Aluminium-doped crystals that contain oxygen: search by maximum gap near the Fermi level

This section searches 12 aluminium-doped crystals that contain oxygen for a maximum gap near the Fermi level of 2.048 eV within 0.100 eV, calculating one candidate after another with r2SCAN in the unnamed plane-wave code.

Values of change in volume per atom for the candidates, from earlier calculations:

```
candidate   crystal structure                      defect  change in volume (%)
SiO2                       C2  Al-doped, cell of 24 atoms                 2.543
Mg3ZnO4                  P2/m  Al-doped, cell of 32 atoms                 1.016
HfPbO3                    R3c  Al-doped, cell of 30 atoms                -4.846
ZnSnO3                    R3c  Al-doped, cell of 40 atoms                -2.133
ZnSb2O4              P4_2/mbc  Al-doped, cell of 28 atoms                -4.852
Mg2SiSnO6                  R3  Al-doped, cell of 40 atoms                 1.297
Hf3SiO8                  Immm  Al-doped, cell of 48 atoms                 1.048
Ga3InCu4O8               P2/m  Al-doped, cell of 32 atoms                -1.018
SiGeO4                   Cmmm  Al-doped, cell of 48 atoms                 0.941
Th2SiGeO8               I-4m2  Al-doped, cell of 48 atoms                -0.244
ZnGa2O4                spinel  Al-doped, cell of 28 atoms                 0.655
Ca2Ga2O5                 Ima2  Al-doped, cell of 36 atoms                -1.069
```

Earlier results for aluminium-doped crystals that contain oxygen show that those with a larger change in volume per atom mostly have a larger maximum gap near the Fermi level. This guides the choice of the next candidate.

Calculation begins with Al-doped SiO2, which gives 6.199 eV.

The result exceeds the target. The next candidate has a smaller change in volume per atom: Al-doped HfPbO3 (-4.846 %), giving 2.066 eV.

With this result the crystal matches the target of 2.048 eV within the tolerance, and the search stops.